Adjustment of the minimum optical phonon frequency of CrB (Cmcm) by variation of strain along [010] under uniaxial stress

The aim is to find the strain along [010] under uniaxial stress at which the minimum optical phonon frequency of CrB (Cmcm) reaches 282.88 cm⁻¹, within 0.80 cm⁻¹. This is determined by calculations with PBEsol in VASP 6.6.1. Only the settings -2, -1, 0, +1 and +2 % can be used for the runs.

The first run, at +1 %, gave 281.13 cm⁻¹. The value falls short of the target, and with a single point the direction of change is unknown. A second calculation at −1 % gave 289.07 cm⁻¹.

As the results at −1 % and +1 % fall on either side of the target, 0 % was calculated next and gave 285.14 cm⁻¹. No setting meets the target. The target of 282.88 cm⁻¹ lies between the results for the neighbouring settings 0 % and +1 %, but neither is within the tolerance. The closest result, 281.13 cm⁻¹, was obtained with +1 %. Linear interpolation between the two results reaches the target at about +0.6 %.